# ZrHfO4 (P-4m2): search over biaxial strain in the (001) plane for a target minimum direct gap

Calculations with HSE06@PBE in GPAW were used to find the biaxial strain in the (001) plane that brought the minimum direct gap of ZrHfO4 (P-4m2) to 6.511 eV, within 0.030 eV. The crystal structures had been relaxed with PBEsol before these calculations. Only the settings -1.2, 0, +1.2 and +2.4 % were available for runs.

First run at 0 %: 6.405 eV. Too low. With only one point the direction was not known, so a second run followed at +2.4 %, giving 5.894 eV. The change went away from the target. Reversed to -1.2 %, which gave 6.493 eV. The result lay within the tolerance, so the search stopped there.